**Adjusting share of Ta replaced by Nb to set the volume per atom of TaNO (C2/m)**

For TaNO (C2/m), the share of Ta replaced by Nb giving a volume per atom of 13.918 Å³, within 0.010 Å³, was sought. The runs used MACE-MPA-0 in MACE. Runs were available for 0, 25, 75 and 100 %, and only for these.

The first run, at 0 %, gave 13.866 Å³.
The first run used a setting at one end of the range and gave a value that was too low. The search therefore moved to the only side left and tried 75 %, which gave 14.059 Å³.
Taking a straight line through the previous two runs, the target lay at about 20 %. 25 % was the nearest setting available and gave 13.921 Å³.
With this the target of 13.918 Å³ was met within the tolerance, and the search stopped.